Searching among crystals of space group Amm2 for a chosen effective electron mass

Out of 10 crystals of space group Amm2, one is sought whose effective electron mass equals 0.715 mₑ within 0.030 mₑ. The effective electron mass is computed candidate by candidate with PBE in GPAW 26.7.0. The crystal structures were relaxed beforehand with PBEsol. The starting point is the band gap of each candidate, taken from earlier calculations. The table lists them.

```
candidate	band gap (eV)
In4AsP3	0.36
Li4Si2PN3	0.63
BaCaZr2O6	3.41
SrTi2PbO6	2.26
BaHf2PbO6	3.72
BaCaHf2O6	3.84
ZrHf3O8	4.41
AlIn3P4	1.14
SrTi2SnO6	1.65
MgZnH3F	1.68
```

For crystals of space group Amm2, those with a larger band gap have mostly shown a larger effective electron mass in earlier results. The choice of the next candidate follows this pattern.

The calculation begins with BaCaZr2O6 and yields 0.754 mₑ. The value exceeds the target, so the search moves to a smaller band gap. The next candidate, SrTi2PbO6, has 2.26 eV. It yields 0.723 mₑ. The candidate SrTi2PbO6 gives 0.723 mₑ and so meets the target of 0.715 mₑ. In all, two runs were made.